The ionisation energy of 11 sheets that contain selenium is to be calculated with WC in Quantum ESPRESSO, one candidate at a time, until one meets 5.92 eV within 0.03 eV. The calculations start from structures that had already been relaxed with PBE.

The candidates and their band gaps, known from earlier calculations, are listed below.

| candidate | band gap (eV) |
|---|---|
| As2Se2S | 1.854 |
| BiSbTe2Se | 0.671 |
| ScBiSb2Te4Se2 | 0.868 |
| PtSe2 | 1.363 |
| Sc4Se3S3 | 1.494 |
| Bi3SbTe3Se3 | 0.449 |
| SbAsTe2Se | 0.656 |
| As4SeS5 | 2.136 |
| Sc4Te3Se3 | 0.658 |
| Bi3AsTe3Se3 | 0.583 |
| MoSe2 | 1.460 |

Earlier results for sheets that contain selenium show that those with a larger band gap mostly have a higher ionisation energy, and this guided the choice of candidates.

The search starts with ScBiSb2Te4Se2, for which the ionisation energy is 5.30 eV.

The result is below the target, so As2Se2S, with a larger band gap of 1.854 eV, is calculated next and gives 5.62 eV.

Since the result lies below the target, we turn to a crystal with a larger band gap, namely As4SeS5 (2.136 eV), which yields 5.92 eV.

That places it within the tolerance, and the search concludes after three runs.